Calculations with PBEsol in VASP locate the biaxial strain in the (100) plane at which the in-plane stress of GaInAsP (Pm) comes to 1.9 GPa, accepting a deviation of 0.4 GPa. We compute this quantity only at -3, -1.5, +1.5 and +3 %.

A first calculation at +3 % gives 3.9 GPa. The value so far is too high. Since more stretching needs more tensile stress, the next run uses −1.5 %, which gives −2.3 GPa. A straight line through the last two runs reaches the target at about +1.5 %. The nearest available setting, +1.5 %, gives 2.1 GPa. This run satisfies the tolerance and completes the search.